Among 11 films with (11-20) faces, we search for one whose electron affinity is 3.015 eV within 0.070 eV. The candidates are calculated one by one with PBEsol, using SIESTA. The crystal structures had been relaxed with PBE before these calculations. The table below gives the band gap for each candidate, taken from earlier calculations.

```
candidate,crystal structure,film,band gap (eV)
AlInCdO4(11-20),R3m,8.4 Å,1.09
Mg2SeS(11-20),P3m1,6.2 Å,2.90
GaAlAs2(11-20),P3m1,4.0 Å,1.92
BaMnO3(11-20),P6_3/mmc,5.8 Å,0.29
Ga3AlN4(11-20),P3m1,8.0 Å,1.83
Ga5SbAs4(11-20),R3m,8.3 Å,1.00
MgZnO2(11-20),P3m1,8.2 Å,2.01
MgZrO3(11-20),R3c,8.0 Å,3.67
BeGeAs2(11-20),R3m,9.7 Å,0.23
ZnAlInO4(11-20),R3m,6.6 Å,1.73
Zn4CdSeS4(11-20),R3m,7.9 Å,2.18
```

In films with (11-20) faces, as earlier results show, the electron affinity mostly decreases as the band gap becomes larger. This served as our guide in the search.

For BeGeAs2(11-20), the first candidate, the calculated electron affinity is 4.836 eV.

Since the value is too high, the next choice is Mg2SeS(11-20), with a larger band gap of 2.90 eV. Its result is 2.939 eV.

The last result falls short, so we go to Zn4CdSeS4(11-20), where the band gap is smaller (2.18 eV). The calculation gives 3.806 eV.

It is worth recording how this search ended. The runs completed so far, read alongside the search rule, indicate that the crystal we are looking for should have a band gap between 2.18 eV and 2.90 eV. None of the remaining candidates lies in that window, so the search closes without a result. Of the crystals computed, Mg2SeS(11-20) came closest, with 2.939 eV.